# The biaxial strain in the (001) plane at which Sc2GaIn3N6 (Cm) reaches a target in-plane stress

For Sc2GaIn3N6 (Cm), we search for the biaxial strain in the (001) plane that brings the in-plane stress to 3.8 GPa. A result within 0.7 GPa counts as a match. The method is PET-MAD-S 1.6, and the program is UPET. The runs are limited to -2.4, -1.2, +1.2 and +2.4 %.

The first run is at -1.2 %. It gives -4.5 GPa. The value so far is too low. We know that more stretching needs more tensile stress. So the next run used +2.4 %. It gave 6.0 GPa. The last two runs give a linear estimate of about +1.6 %. The nearest available setting is +1.2 %. It gives 4.0 GPa. This is within the tolerance, and the search is finished.

Here are all the runs, from first to last.

| strain (%) | in-plane stress (GPa) |
|---|---|
| -1.2 | -4.5 |
| 2.4 | 6.0 |
| 1.2 | 4.0 |